AlGaIn2O6 (P-6m2): adjusting the pressure to reach a given lattice parameter c

The task is to find the pressure at which AlGaIn2O6 (P-6m2) has a lattice parameter c of 12.14 Å, to within 0.01 Å, using calculations with RPBE in GPAW. The calculations in this exercise can only be run at the following settings: 0, 3, 6 and 9 GPa.

We begin with a run at 0 GPa, which gives 12.21 Å.

Our current result is too high, and we know that pressure usually shortens the lattice parameters. This tells us which side of the range to search, and the next run, with 3 GPa, gives 12.14 Å.

That is close enough to the target of 12.14 Å, and the search stops after two runs.